## Screening crystals that contain cadmium for a required Young's modulus

We look among 15 crystals that contain cadmium for one with a Young's modulus of 59.79 GPa, to within 3.00 GPa. Each candidate is calculated separately with SevenNet-0 in SevenNet.

For each candidate we already have the formation energy from previous calculations, as listed here:

```
candidate                  formation energy (eV/atom)
Cd3Hg3Se2S4 (Cm)                              -0.3881
Cd3Pb3Te3Se2S (Cm)                            -0.4494
Cd8Te4SeS3 (P3m1)                             -0.5310
CaZnCd2O4 (Pm)                                -1.5842
CdGeAs2 (I-42d)                               -0.1044
Ca3CdCu2O6 (P2/m)                             -1.7745
Al4Cd (R-3m)                                   0.0508
Mg2Zn5CdO8 (R3m)                              -1.6875
K2CdH4 (I4/mmm)                               -0.1255
Ba3Cd3SiGe2 (R32)                             -0.4783
Cd5S4O (I-4m2)                                -0.6851
Na3LuCdSe4 (P-43m)                            -0.9831
Cd2TeSe (R3m)                                 -0.5445
Cd2Pb3Se5 (C2/m)                              -0.5337
CsCdF3 (cubic perovskite)                     -2.4366
```

We rely on a trend seen earlier for crystals that contain cadmium: where the formation energy is higher, the Young's modulus is mostly lower. This helps decide which candidate comes next.

Run 1: Ba3Cd3SiGe2, giving 39.89 GPa. The result falls short, so we pick Na3LuCdSe4, with a lower formation energy of -0.9831 eV/atom. Its result is 28.32 GPa. With Na3LuCdSe4, the value moved further from the target, which the rule of thumb did not predict. Formation energy alone is not enough, so we keep searching. To bring the value up toward the target, we try a lower formation energy. Ca3CdCu2O6, at -1.7745 eV/atom, gives 121.63 GPa. Too high. We move to a crystal with a higher formation energy, namely CaZnCd2O4 (-1.5842 eV/atom), which gives 57.89 GPa. This crystal meets the target of 59.79 GPa within the tolerance, so it is the one we were looking for, found after four runs.